### Tuning the mean nearest-neighbour distance of Rb3BrCl2 (P-6m2) by strain along [0001] under uniaxial stress

We searched for the strain along [0001] under uniaxial stress that brings the mean nearest-neighbour distance of Rb3BrCl2 (P-6m2) to 3.372 Å within 0.002 Å, calculating each setting with PBE in VASP 6.6.1. Calculations are available only at -2.4, -1.2, 0, +1.2 and +2.4 %, so the answer is limited to these settings.

We started at 0 %, which gives 3.388 Å. So far the result is too high. Because stretching a crystal usually moves its atoms apart, the search continued with -1.2 % and obtained 3.379 Å. The last two runs, joined by a straight line, suggest roughly -2.1 %, and the nearest setting we could use, -2.4 %, yields 3.371 Å. That is close enough to the target, 3.372 Å, and the search stops here after three runs.